## Control of lattice parameter c in ReMo3Te4S4 (Pm) by pressure

At what pressure does the lattice parameter c of ReMo3Te4S4 (Pm) reach 12.876 Å, within 0.020 Å? Calculations with r2SCAN+D3(BJ) in VASP are used to answer this. Calculations are available only at 0, 0.5, 1 and 2 GPa.

The first run, at 0 GPa, gives 13.094 Å. It is known that pressure usually shortens the lattice parameters. With the value so far too high, the search moves to 0.5 GPa, which yields 12.981 Å. A straight line through the two latest runs meets the target at roughly 0.96 GPa. The next run is therefore at 1 GPa, the nearest available setting, giving 12.885 Å. This run is within the tolerance, and the search concludes after three runs.